We have 12 crystals of space group P4/mmm and want one with a mean nearest-neighbour distance of 2.7541 Å, within 0.0400 Å. The mean nearest-neighbour distance is calculated for one candidate at a time, with r2SCAN using VASP. The mean atomic mass is already known for every candidate and is listed in the table below.

```
candidate   mean atomic mass (u)
MnGa2                       64.8
ZnCuO2                      40.2
ZnNiCu2                     62.8
LaZnO2                      59.1
Ti2PtW                     118.7
TiAl2Ag                     52.4
Al4GaIr5                   113.9
Cs2HgPbBr6                 115.3
MgPd                        65.4
Pb4Te3Se                   161.3
Ti2AlRu3                    71.0
NaLaPb2O6                   67.2
```

Since earlier results for crystals of space group P4/mmm show that a higher mean atomic mass mostly goes with a larger mean nearest-neighbour distance, we can use the mean atomic mass to guide the choice. The first candidate is Pb4Te3Se, with a mean nearest-neighbour distance of 3.1801 Å. This is above the target. A lower mean atomic mass should help. Al4GaIr5 has a mean atomic mass of 113.9 u, and its result is 2.5973 Å. A straight line through the last two results puts the target at a mean atomic mass of about 126.7 u. Of the remaining candidates, Ti2PtW comes nearest, with 118.7 u, and gives 2.7201 Å. Since the result lies within the tolerance of the target, this is the crystal we were searching for.